At what pressure does the lattice parameter b of H4C5 (P2_1/c) come to 5.85 Å, within 0.01 Å? Calculations with HSE06+D3 in VASP answer this. The available settings are limited to 0, 0.5, 1 and 1.5 GPa.

The first calculation is done at 1 GPa. It comes out at 5.80 Å.

Our current value is too low, and pressure usually shortens the lattice parameters. The search therefore moves to 0.5 GPa, which gives 5.85 Å.

That is within the tolerance, so the search ends here.